**Pressure as a means of setting the lattice parameter a of Li2NbAgO4 (P-6m2)**

Using UPET 0.3.1 at the PET-MAD-S 1.6 level, we search for the pressure at which Li2NbAgO4 (P-6m2) attains a lattice parameter a of 3.5017 Å, to within 0.0040 Å. The search is restricted to the discrete settings 0, 4, 8 and 12 GPa.

A first run is performed at 0 GPa and gives 3.5352 Å. The result to date is too high. It is established that pressure usually shortens the lattice parameters, so the search continues with 4 GPa, for which a value of 3.5038 Å is obtained. The result agrees with 3.5017 Å to within the tolerance, so the search ends here, after two runs in total.